Problem: which of 15 crystals that contain phosphorus has a band gap of 1.920 eV, to within 0.080 eV? We calculate the band gap with SCAN in GPAW, one candidate at a time. Before the calculations, all structures were relaxed with a different method, PBEsol. The mean atomic mass is already known for every candidate and is listed below.

```
candidate	mean atomic mass (u)
NaSnP (P6_3mc)	57.6
Ga2InBi2P (P3m1)	117.2
Al3Ga3As4P2 (Cm)	54.3
Al6SbAs3P2 (P31m)	47.5
AlGa3P4 (Amm2)	45.0
Al2GaInAs3P (Amm2)	61.8
Cu3AsP (P-6m2)	59.3
Ga3P2N (P3m1)	47.5
AlIn2P3 (I-4m2)	58.3
BaIr2P2 (I4/mmm)	116.7
GaIn2As2P (Cm)	80.0
Cu3SbP (Pmm2)	68.7
Ga4SbAs2P (P1)	72.7
AlInAsP (R3m)	61.9
TaP (WC type)	106.0
```

Among crystals that contain phosphorus, a higher mean atomic mass has so far mostly gone with a smaller band gap. This guides the choice of the next candidate.

Our first candidate, Cu3AsP, gives 0.000 eV.

As the value falls short of the target, the next candidate is chosen with a lower mean atomic mass. This is AlGa3P4 (45.0 u), which yields 1.877 eV.

The search ends here, since this is the crystal we wanted.